Tuning the share of Br replaced by Cl to reach a chosen mean nearest-neighbour distance for CsAg2Br3 (Cmcm)

For CsAg2Br3 (Cmcm), the question was which share of Br replaced by Cl would bring the mean nearest-neighbour distance to 2.73 Å, within 0.01 Å. Runs with r2SCAN in VASP were made to settle it. Calculations were limited to the settings 0, 33.3, 66.7, 83.3 and 100 %.

We began at 83.3 % and obtained 2.75 Å. Too high, but one run alone did not reveal which way to move. A run at 33.3 % followed and gave 2.82 Å. From the last two runs, a linear estimate put the target at about 98 %. The nearest setting we could use was 100 %. It gave 2.73 Å. The value was within the tolerance of the target, which ended the search.